The task is to find which of 10 crystals that contain indium has an effective hole mass of 0.447 mₑ, within 0.060 mₑ. The effective hole mass is calculated for one candidate at a time, with PBEsol in VASP.

The following table gives the band gap of each candidate. The values come from earlier calculations.

\begin{tabular}{lr}
\hline
candidate & band gap (eV) \\
\hline
Al2In2Sb3As (Pmm2) & 0.32 \\
AlGa2InP4 (P-4m2) & 1.34 \\
Ga5InAs5P (Cm) & 0.38 \\
InPO4 (Cmmm) & 1.02 \\
In3SbO6 (R3) & 1.32 \\
Al5InSb5As (Pm) & 0.67 \\
Cs3RbLi2In2Br12 (R3m) & 2.17 \\
Ga5InAs3P3 (Cm) & 0.64 \\
Sc3In2BN6 (P3m1) & 0.60 \\
YAl3In2N6 (Cm) & 1.51 \\
\hline
\end{tabular}

For crystals that contain indium, earlier results link band gap and effective hole mass. A higher value of one mostly comes with a higher value of the other. The choice of candidates follows this.

1. The search starts with In3SbO6. The result is 1.813 mₑ.
2. The value is above the target. The next candidate should have a smaller band gap. Al2In2Sb3As has 0.32 eV, and it gives 0.072 mₑ.
3. A linear estimate gives about 0.54 eV for the band gap. Among the remaining crystals, Sc3In2BN6 at 0.60 eV is nearest. It gives 0.457 mₑ.

The tolerance is met. The search ends after three runs.